For ZrTiO4 (C2/m), the strain along [010] under uniaxial stress is sought at which the volume per atom equals 13.306 Å³, with a tolerance of 0.008 Å³. The values are obtained from calculations with PBEsol in VASP 6.6.1. Only the settings 0, +0.8, +1.6 and +2.4 % are accessible to calculation.

The search begins at 0 %, where the result is 13.259 Å³. The result so far is too low. The relation that stretching a crystal usually gives it more volume determines the side on which the search continues, and the calculation at +0.8 % yields 13.310 Å³. The result is therefore close enough to the target of 13.306 Å³, and the search ends after two runs.